# Screening of crystals of space group P6/mmm for a target volume per atom

Among 14 crystals of space group P6/mmm, a crystal with a volume per atom of 22.35 Å³, within 0.90 Å³, is sought. Candidates are calculated one after the other with PBE in VASP.

The mean atomic mass of each candidate is already known and is listed below.

```
candidate,mean atomic mass (u)
Ba3SbS2,99.6
La4LuF3,98.5
Ta5Si,155.5
Si3B2,21.2
BeCdCu3,62.4
Ge4P,64.3
GaMo,82.8
Mg5Te2,53.8
Ca2PbSe3,87.4
HoAuCl4,84.0
Cs2Y,118.2
Sn2As2Se,93.2
Zn2SnN3,48.6
ScGa2N3,37.7
```

Among crystals of space group P6/mmm, a higher mean atomic mass has mostly been found together with a larger volume per atom in earlier results. The choice of the next candidate is guided by this. A first calculation was made for La4LuF3, giving 28.33 Å³. Since the result was too high, HoAuCl4 was chosen next for its lower mean atomic mass of 84.0 u. A value of 21.88 Å³ was obtained. The result matches the target, 22.35 Å³, and this crystal is accepted. The search is completed after two runs.